The target is a minimum direct gap of 2.3 eV, within 0.1 eV, among 11 crystals that contain tantalum. Each candidate is calculated in turn with PBE, using GPAW 26.7.0.

Each candidate's formation energy, taken from earlier calculations, is shown in the following table.

```
candidate   structure  formation energy (eV/atom)
ScTaPd2Pb2        R3m                      -0.300
LaTaSi2O8       I-4m2                      -2.773
ScTaSn2O6        Pmm2                      -2.286
TaV2BiO10          Pm                      -1.915
Ta2S5            Pbam                      -0.684
Ba2TaBiO6        Pmm2                      -2.411
YTaO4           I-4m2                      -3.201
ScTaO4           P2/c                      -3.177
YTaSi2O8        I-4m2                      -2.898
LuTa2AlSe8         Cm                      -0.778
LaTaSn2O6        C2/m                      -2.258
```

In earlier results for crystals that contain tantalum, crystals whose formation energy is higher mostly had a smaller minimum direct gap. The search follows this rule within the family.

The search opens with LuTa2AlSe8, whose minimum direct gap comes out as 0.5 eV.

The value is below the target. A candidate with a lower formation energy, ScTaSn2O6 at -2.286 eV/atom, gives 2.1 eV.

The last two points, taken on a straight line, suggest a formation energy of about -2.474 eV/atom. The best remaining match is Ba2TaBiO6, with -2.411 eV/atom, and its result is 2.3 eV.

This crystal matches the target of 2.3 eV and is the one that was looked for. The search ends after three runs.